The goal is to find, among 10 films that contain potassium, one with a surface energy of 0.18 J/m² to within 0.02 J/m². We compute the surface energy candidate by candidate, using MACE-MPA-0 in MACE 0.3.16.

From earlier calculations we already know the mean nearest-neighbour distance of each candidate:

```
candidate       crystal structure    film  mean nearest-neighbour distance (Å)
K4ZnSeC(11-20)                R3m  11.1 Å                                 2.61
KTlO(010)                    C2/m   5.4 Å                                 2.35
KNaTe(001)                   Pnma   9.2 Å                                 3.18
KI(001)                 rock salt  18.0 Å                                 3.58
KEuAl2Au2(010)                 Cm   4.9 Å                                 2.79
KScBr4(010)                  Cmmm   5.3 Å                                 2.77
KMnP(100)                  P4/nmm   9.5 Å                                 2.58
KNbS2(11-20)             P6_3/mmc   6.8 Å                                 2.59
RbKIBr(110)                P4/mmm   6.9 Å                                 3.49
KLaTi2O6(100)               I-42m   5.5 Å                                 1.97
```

So for films that contain potassium, earlier results say the mean nearest-neighbour distance and the surface energy mostly move in opposite directions. A larger mean nearest-neighbour distance tends to mean a lower surface energy, and we pick on that basis.

The first candidate is KTlO(010), and it gives 0.31 J/m². The value is too high. A crystal with a larger mean nearest-neighbour distance is taken next, K4ZnSeC(11-20) (2.61 Å), and gives 0.18 J/m². So the search ends at K4ZnSeC(11-20), with 0.18 J/m², after two runs.